## Screening crystals of four elements for a specified band gap

For 11 crystals of four elements, the aim was to find one with a band gap of 2.66 eV, within 0.10 eV. The band gap was obtained one candidate at a time, with PBEsol in GPAW 26.7.0.

From earlier calculations, the following values of formation energy are available for the candidates:

```
candidate            formation energy (eV/atom)
AgSbSeS (P2_1/m)                         -0.181
TiAlBi2O6 (C2/m)                         -2.067
BaLi3GaTe4 (P-43m)                       -0.680
Sc2FeCoO6 (R3)                           -2.290
InCuAu2Sn4 (Pmn2_1)                      -0.084
CuBSeS (I2_12_12_1)                      -0.271
MgZrAl2O6 (Pmma)                         -3.041
Ca2ZrSnO6 (Pm)                           -2.743
Nb5TeSeS2 (Cm)                           -0.825
LaScAl2O6 (P-3m1)                        -3.137
NaMoSO (R3m)                             -1.180
```

The candidates were chosen with the help of earlier results for crystals of four elements, in which a higher formation energy mostly goes together with a smaller band gap.

The first candidate taken was Sc2FeCoO6, and its band gap came out as 0.58 eV.

Too low, so the search moved to a lower formation energy, choosing LaScAl2O6 at -3.137 eV/atom. It gave 3.56 eV.

A linear estimate from the last two results places the target at a formation energy of about -2.881 eV/atom. The nearest remaining candidate is Ca2ZrSnO6, at -2.743 eV/atom, which gave 2.65 eV.

This lies within the tolerance, and the search was stopped after three runs, with this crystal as the result.